**Screening crystals that contain phosphorus for a wanted effective electron mass**

This search goes through 11 crystals that contain phosphorus to find one with an effective electron mass of 0.423 mₑ, within 0.020 mₑ. The effective electron mass is calculated for one candidate at a time, using LDA in Quantum ESPRESSO 7.5.

We start from the band gap of the candidates, which earlier calculations have already provided.

| candidate | band gap (eV) |
|---|---|
| K5AuAsP (P6_3mc) | 0.51 |
| Al2InAsP2 (P3m1) | 0.64 |
| Al4GaInP6 (P3m1) | 0.99 |
| P3N5 (Imm2) | 2.58 |
| AlIn2P3 (Imm2) | 1.30 |
| Ga4Sb2AsP (I-4) | 0.50 |
| AlIn4As2P3 (R3m) | 0.36 |
| B2PN (P-4m2) | 0.35 |
| Al2InP3 (I-4m2) | 1.41 |
| AlGa6InAs6P2 (Cm) | 0.56 |
| Sr3P2O8 (R-3m) | 5.79 |

Earlier results for crystals that contain phosphorus show that those with a larger band gap mostly have a larger effective electron mass. We use that to pick the next candidate. First up is AlIn4As2P3, with an effective electron mass of 0.037 mₑ. That is too low, so we pick a crystal with a larger band gap next: P3N5, whose band gap is 2.58 eV. It gives 0.894 mₑ. A linear estimate from the last two results points to a band gap of roughly 1.36 eV. The closest remaining candidate is Al2InP3, at 1.41 eV, which gives 0.326 mₑ. After three runs, the search ends without a hit. The results and the search rule point to a band gap between 1.41 eV and 2.58 eV for the crystal we are after, and no candidate left on the list sits there. Closest result: Al2InP3, with 0.326 mₑ.